The search looks among 11 crystals that contain titanium for one with a formation energy of -2.79 eV/atom, within 0.10 eV/atom. Candidates are calculated one by one with PBEsol in VASP. For each candidate, the volume per atom is known from earlier calculations:

```
candidate            volume per atom (Å³)
HfTiNbN3 (P-3m1)                    10.40
Ti2TaVMo2 (Pmma)                    15.98
TiO2 (fluorite)                      9.12
Ti5S4 (I4/m)                        15.88
TiTaSi2 (Pmc2_1)                    14.74
HfTi2Pb3O9 (P4/mmm)                 12.70
TiAg3 (P6_3/mmc)                    16.64
CsLaTi2Te6 (P-6m2)                  29.50
Hf2TiCN2 (P3m1)                     10.97
TiNiIrRu (P4mm)                     13.30
Ti4ZnAu (C2/m)                      16.08
```

Earlier results for crystals that contain titanium show that those with a larger volume per atom mostly have a higher formation energy. This trend guided the choice of candidates.

First, TiNiIrRu is calculated: -0.19 eV/atom. The result exceeds the target. TiO2, whose volume per atom is smaller at 9.12 Å³, follows and gives -2.91 eV/atom. A linear estimate from the last two results gives a volume per atom of about 9.30 Å³. Of the remaining candidates, HfTiNbN3 (10.40 Å³) is closest. It yields -1.71 eV/atom. Closest result: TiO2, with -2.91 eV/atom. According to the results and the search rule, the wanted volume per atom lies between 9.12 Å³ and 10.40 Å³. None of the untried candidates has a value there.